The aim is to find the pressure at which the density of Mn5FeSn2 (Amm2) reaches 9.629 g/cm³, within 0.030 g/cm³. Calculations with PBEsol in the unnamed code are used to answer this. Runs can be performed at 0, 5, 10 and 15 GPa, and at no settings in between.

We start at 0 GPa, where the calculation yields 8.963 g/cm³.

At this point the result is too low. It is known that pressure raises the density. This points the search toward 5 GPa, where the value is 9.205 g/cm³.

A linear estimate from the last two results places the target near 13.8 GPa, so the next run is at 15 GPa, the closest available setting. It yields 9.623 g/cm³.

This meets the target of 9.629 g/cm³ within the tolerance, so the search stops after three runs.